This entry determines, by PBEsol calculations in Quantum ESPRESSO, the biaxial strain in the (001) plane at which GaB2PN2 (I-4m2) attains an elastic constant C12 of 34 GPa within 1 GPa. For this question I am restricted to runs at 0, +1.2, +2.4 and +3.6 %.

At 0 % the result is 38 GPa. I began at an extreme setting, and the value came out too high. That leaves the settings on a single side, and of these I take +1.2 % next. The result is 33 GPa. This meets the target of 34 GPa within the tolerance, so no further run is needed.